### Finding the biaxial strain in the (0001) plane that gives Ca5As3H (P6_3/mcm) the wanted effective electron mass

This part concerns Ca5As3H (P6_3/mcm). Using PBE calculations in FLEUR, I search for the biaxial strain in the (0001) plane at which its effective electron mass is 0.867 mₑ, give or take 0.007 mₑ. I did not relax the structures in this step. They come from an earlier relaxation with PBEsol. For this question I am limited to the settings -2, -1, 0 and +1 %, and I cannot place runs between them.

I started at +1 %, which gives 0.951 mₑ. Since the first value, taken at one end of the available settings, was too high, the remaining candidates all lie on a single side. Next comes 0 %, and it gives 0.939 mₑ. The last step went the right way but not far enough, so I moved on to -1 %, which gives 0.868 mₑ. This meets the target within the tolerance, so I concluded the search after three runs.